For ZnGeO3 (R-3), we want to find the biaxial strain in the (11-20) plane at which the minimum direct gap comes to 4.73 eV, within 0.03 eV. We answer this with calculations using HSE06 in the unnamed plane-wave code. These calculations did not relax the structures themselves. The structures had already been relaxed with r2SCAN. Only the following settings are open to us for calculations: -1.5, 0, +1.5 and +3 %. Any answer must come from one of these.

The first run, at 0 %, gives 4.61 eV. This is too low. From one run alone we cannot tell which way to move, so a second run is made at −1.5 %. It gives 4.71 eV. With 4.71 eV at −1.5 %, we have met the target of 4.73 eV. The search took two runs.